Search over share of Zr replaced by Hf for a target lattice parameter c of ZrZnO3 (R3c)

Wanted is the share of Zr replaced by Hf at which the lattice parameter c of ZrZnO3 (R3c) comes to 14.546 Å, give or take 0.007 Å. The answer comes from calculations with SevenNet-l3i5 in SevenNet. The available settings are limited to 0, 25, 50, 75 and 100 %.

The search begins at 75 %, which gives 14.469 Å.

The value is too low. A single run gives no direction, so the next try is at 25 %. The result is 14.543 Å.

This is within the tolerance of the target. The search ends with two runs in total.